A target density among crystals of two elements

Target: a density of 6.89 g/cm³, give or take 0.20 g/cm³. Candidates: 10 crystals of two elements. Method: PBE+D3 in VASP 6.6.1, one crystal per run. Each candidate with its mean atomic mass, which we already have:

<table>
<tr><th>candidate</th><th>structure</th><th>mean atomic mass (u)</th></tr>
<tr><td>ZnCu</td><td>P4mm</td><td>64.46</td></tr>
<tr><td>SnO2</td><td>P3_121</td><td>50.24</td></tr>
<tr><td>NaPb</td><td>P4/mmm</td><td>115.09</td></tr>
<tr><td>KC</td><td>I4_1/acd</td><td>25.55</td></tr>
<tr><td>MgTe</td><td>rock salt</td><td>75.95</td></tr>
<tr><td>CdSe</td><td>zinc blende</td><td>95.69</td></tr>
<tr><td>ZnS</td><td>P6_3mc</td><td>48.72</td></tr>
<tr><td>SiC</td><td>P6_3mc</td><td>20.05</td></tr>
<tr><td>SbO2</td><td>C2/c</td><td>51.25</td></tr>
<tr><td>CdCu</td><td>P4mm</td><td>87.98</td></tr>
</table>

Among crystals of two elements, a higher mean atomic mass has mostly gone with a higher density in earlier results, so the search uses that.

First candidate: SnO2. Its density comes out at 4.90 g/cm³. Below target. Next is MgTe, with a higher mean atomic mass of 75.95 u. Result: 4.88 g/cm³. MgTe moves us away from the target instead of toward it. The mean atomic mass alone does not settle it. We go on searching. Since that is too low, we pick a crystal with a higher mean atomic mass, namely CdSe at 95.69 u. It gives 5.55 g/cm³. Too low, so we go to a higher mean atomic mass: NaPb (115.09 u), which gives 6.93 g/cm³. This is the crystal that was sought, with a value matching 6.89 g/cm³.